This example shows how to search for the pressure that brings the mean nearest-neighbour distance of BeTe (NiAs type) to 2.609 Å, within 0.008 Å. Each run is a WC calculation in GPAW 26.7.0. Only the following settings are available for the runs: 0, 5, 10 and 20 GPa.

We begin at 0 GPa, which gives 2.661 Å. At the moment the value is too high. It helps to recall that pressure usually brings the atoms closer together. Following this, we choose 10 GPa, and the result is 2.565 Å. Fitting a straight line to the last two runs puts the target at about 5.4 GPa. Running at the nearest available setting, 5 GPa, we obtain 2.608 Å. That is close enough to the target of 2.609 Å, and we can stop.